Among 11 crystals of space group Pm that contain tellurium, we look for a crystal whose Young's modulus equals 47.3 GPa within 3.0 GPa. Each candidate is calculated in turn with PET-OMAD-S+D3(BJ) in UPET 0.3.1. The following table gives the formation energy of each candidate as obtained in earlier calculations.

| candidate | formation energy (eV/atom) |
|---|---|
| Bi4Sb4Te6Se3S3 | -0.285 |
| Bi4Sb4Te6Se5S | -0.267 |
| Bi4Sb4Te6SeS5 | -0.306 |
| W2Mo2TeSe7 | -0.564 |
| MoTeSe | -0.459 |
| Cd2Hg2Te3S | -0.202 |
| WMoTeSe2S | -0.594 |
| Mo4TeSe4S3 | -0.782 |
| W2Mo2Te5SeS2 | -0.398 |
| Mo4Te5S3 | -0.533 |
| ZnCd3Te2Se2 | -0.380 |

Among crystals of space group Pm that contain tellurium, a higher formation energy mostly goes with a lower Young's modulus in earlier results. We use this trend to choose the next candidate.

For MoTeSe, the first candidate, we obtain a Young's modulus of 98.8 GPa. Being above the target, this points to a crystal with a higher formation energy, and Cd2Hg2Te3S, at -0.202 eV/atom, yields 32.8 GPa. The last two results place the target at a formation energy of about -0.258 eV/atom on a straight line. Nearest among the remaining crystals is Bi4Sb4Te6Se5S (-0.267 eV/atom), which gave 56.4 GPa. Search terminated without result. From the results so far and the search rule, the sought crystal should have a formation energy between -0.267 eV/atom and -0.202 eV/atom. None of the untried candidates falls in this interval. Closest value obtained: 56.4 GPa, for Bi4Sb4Te6Se5S.